This section describes a search: at which share of Ga replaced by Al does the density of ZnGaTlO4 (R3m) come to 7.42 g/cm³, within 0.03 g/cm³? The calculations were done with PBE, using VASP. Keep in mind that calculations can be run only at 0, 33.3, 66.7 and 100 %, so the answer has to be one of these settings.

At 66.7 %, the first calculation gives 7.17 g/cm³. Too low so far. We need a second point to see the trend, and a run at 0 % gives 7.48 g/cm³. The target is now bracketed by 0 % and 66.7 %. A run at 33.3 %, in between, gives 7.33 g/cm³. Between the neighbouring settings 0 % and 33.3 % the result crosses the target of 7.42 g/cm³, but neither run is within the tolerance. We therefore report the closer one, 0 %, with 7.48 g/cm³. A straight line through the two results suggests the target lies at about 13 %.

For reference, every run is collected in the following table in the order it was carried out.

```json
[
  {"share replaced (%)": 66.7, "density (g/cm³)": 7.17},
  {"share replaced (%)": 0, "density (g/cm³)": 7.48},
  {"share replaced (%)": 33.3, "density (g/cm³)": 7.33}
]
```